The aim here is to find the biaxial strain in its plane at which WTeSe (single layer) attains a mean nearest-neighbour distance of 2.594 Å, to within 0.003 Å. The answer comes from calculations with Stillinger-Weber, run in LAMMPS. Within this study, a crystal can be computed at -2.4, -1.2, 0, +1.2 and +2.4 % only.

The first run, at 0 %, gives 2.577 Å. It is well established that stretching a crystal usually moves its atoms apart. As the current result was too low, the setting +2.4 % was the sensible next choice, and it returned 2.609 Å. A linear estimate from the two most recent results points to roughly +1.3 %. The closest setting that can be used is +1.2 %, and it yields 2.593 Å. That is close enough to the target of 2.594 Å, so the search stops after three runs.